We want to find the share of As replaced by Sb at which Be2SiSnAs4 (I-4) has a volume per atom of 20.25 Å³, to within 0.30 Å³. The calculations are done with PBEsol in VASP. No settings other than 0, 25, 50, 75 and 100 % can be used for a run.

We start at 75 % and obtain 24.45 Å³. The result lies above the target. Since one run gives no direction, we probe at 100 % and get 25.94 Å³. From a linear estimate through the two most recent runs, the target should lie at about 5 %. The next run is at 0 %, the nearest available setting, and gives 20.36 Å³. Since this value is within the tolerance, we stop here, after three runs.